**Screening crystals that contain strontium by shear modulus**

A shear modulus of 122.16 GPa, within 3.00 GPa, is wanted from one of 14 crystals that contain strontium. Calculations with PET-MAD-S 1.6 in UPET 0.3.1 test the candidates one after another.

We already know the mean nearest-neighbour distances from earlier calculations. They are:

<table>
<tr><th>candidate</th><th>structure</th><th>mean nearest-neighbour distance (Å)</th></tr>
<tr><td>SrBi3</td><td>Cu3Au type</td><td>3.569</td></tr>
<tr><td>SrHfBiSb</td><td>R3m</td><td>3.052</td></tr>
<tr><td>Sr2LuVO6</td><td>P4/mmm</td><td>2.113</td></tr>
<tr><td>BaSrGa8</td><td>C2/m</td><td>2.750</td></tr>
<tr><td>SrHfMoO6</td><td>F-43m</td><td>2.022</td></tr>
<tr><td>SrCa3Zn2As4</td><td>Amm2</td><td>2.552</td></tr>
<tr><td>Sr2VInO6</td><td>P4/mmm</td><td>2.093</td></tr>
<tr><td>Sr2AuPd3Ge4</td><td>C222</td><td>2.698</td></tr>
<tr><td>SrSi2</td><td>Pnma</td><td>2.682</td></tr>
<tr><td>Sr2VAlO6</td><td>P4/mmm</td><td>2.019</td></tr>
<tr><td>BaSrBrN</td><td>R3m</td><td>2.840</td></tr>
<tr><td>BaSr2CdSiGe4</td><td>Cm</td><td>2.789</td></tr>
<tr><td>Sr4AlIn3Sn4</td><td>P3m1</td><td>3.038</td></tr>
<tr><td>SrHgF3</td><td>R3c</td><td>2.431</td></tr>
</table>

A guide for crystals that contain strontium: when the mean nearest-neighbour distance is larger, the shear modulus is mostly lower. Earlier results show this.

First comes SrHfBiSb, with a result of 31.95 GPa. This lies below the target. We move to a smaller mean nearest-neighbour distance and pick Sr2VAlO6 (2.019 Å). It gives 123.84 GPa. This crystal fits. No further candidate is needed.